We searched 12 point defects in crystals that contain silicon for a maximum gap near the Fermi level of 0.481 eV (within 0.080 eV). The maximum gap near the Fermi level of each candidate was computed in turn with r2SCAN in VASP. The distance to the site's neighbours of each candidate is known from earlier calculations and is listed below.

| candidate | crystal structure | defect | mean distance to neighbours (Å) |
|---|---|---|---|
| SnSiO4 | Pc | 6.25% N | 1.7437 |
| ZrSiC2 | P3m1 | Hf-doped, cell of 32 atoms | 2.1292 |
| Si7Sn | I-42m | Sb-doped, cell of 32 atoms | 2.6051 |
| CdSiP2 | I-42d | Sn-doped, cell of 32 atoms | 2.6861 |
| Si4SnC5 | Cm | Ge-doped, cell of 30 atoms | 1.9808 |
| SiO2 | C2 | 12.5% N | 1.6822 |
| Si5SnC6 | P31m | P-doped, cell of 36 atoms | 2.2009 |
| Si | diamond | Re-doped, cell of 32 atoms | 2.3679 |
| HfSiC2 | R3m | La-doped, cell of 28 atoms | 2.3829 |
| SiGe3O8 | P2 | Sb-doped, cell of 24 atoms | 2.0581 |
| Si2GeN4 | Imma | O-doped, cell of 28 atoms | 2.0179 |
| Si6SnC7 | R3m | 16.7% Ga | 2.0167 |

For point defects in crystals that contain silicon, earlier results indicate that the maximum gap near the Fermi level is mostly smaller where the distance to the site's neighbours is larger. We rely on this when choosing candidates. The first candidate is La-doped HfSiC2, with a maximum gap near the Fermi level of 0.799 eV. Being above the target, this calls for a candidate with a larger distance to the site's neighbours. Sb-doped Si7Sn, at 2.6051 Å, gives 0.480 eV. That result lies within the tolerance, which makes this crystal the one sought. The search took two runs in total.